Which biaxial strain in the (0001) plane brings the density of CdS (wurtzite) to 4.52 g/cm³? We accept anything within 0.01 g/cm³. To find out, we run SevenNet-0 in SevenNet. There are runs at -0.75, 0, +0.75 and +1.5 %. Those are the only settings we can use.

The search begins at 0 %, which gives 4.57 g/cm³.
The value came out too high. What we know is that stretching a crystal usually lowers its density. So +1.5 % is the sensible next step. It gives 4.49 g/cm³.
From a straight line through the last two runs, the target sits at roughly +0.94 %. Running at +0.75 %, the closest option, gives 4.53 g/cm³.
That result falls inside the tolerance. The search ends here, with three runs in total.